# Finding the biaxial strain in the (10-10) plane that gives In4As3N (R3m) a wanted density

For In4As3N (R3m), we search for the biaxial strain in the (10-10) plane that yields a density of 5.76 g/cm³, allowing a deviation of 0.01 g/cm³. Each trial is a calculation with PET-OMAD-S in UPET. A run is possible at each of -2.4, -1.2, 0, +1.2 and +2.4 %, and these are the only settings we can use.

Starting at +2.4 %, we obtain 5.69 g/cm³. The result up to this point is too low. It is known that stretching a crystal usually lowers its density, so the setting has to be shifted accordingly, and with +1.2 % the calculation gives 5.76 g/cm³. That is within the tolerance around the target of 5.76 g/cm³, which brings the search to an end.